**Finding the volume per atom at which PtSe (rock salt) reaches a chosen pressure**

The aim here is to find the volume per atom at which the pressure of PtSe (rock salt) reaches -12.6 GPa, within 0.5 GPa. This is done with calculations using PBE in the unnamed code. Only a fixed set of settings is available for the runs, namely 18.483, 20.6, 21.038, 21.476, 21.914, 21.915, 22.791 and 23.23 Å³.

A first run is made at 18.483 Å³, and it gives 0.0 GPa. The current result is too high. From physics it is known that a smaller volume means a higher pressure. Following this, the next run used 21.476 Å³ and gave -13.5 GPa. Since the target falls between the values at 18.483 Å³ and 21.476 Å³, a run is made at 21.038 Å³, which lies in between. This gives -12.3 GPa. This is within the tolerance of the target, so the search ends here.